Runs with HSE06 in VASP 6.6.1 are used to pin down the biaxial strain in the (0001) plane at which the effective hole mass of Hf2CN4 (P-3m1) equals 1.17 mₑ, to within 0.01 mₑ. For reference, the available settings are 0, +1, +2 and +3 %, and no others.

First run at +3 %: 1.01 mₑ. Value too low on the first run, at the limit of the range. With only one side left to try, +2 % is the obvious next step. It returns 1.05 mₑ. Going the right way, though not yet far enough. At +1 % the result is 1.17 mₑ. That is within the tolerance of the target, so the search stops here after three runs.

Full list of runs, earliest at the top:

| strain (%) | hole mass (mₑ) |
|---|---|
| 3 | 1.01 |
| 2 | 1.05 |
| 1 | 1.17 |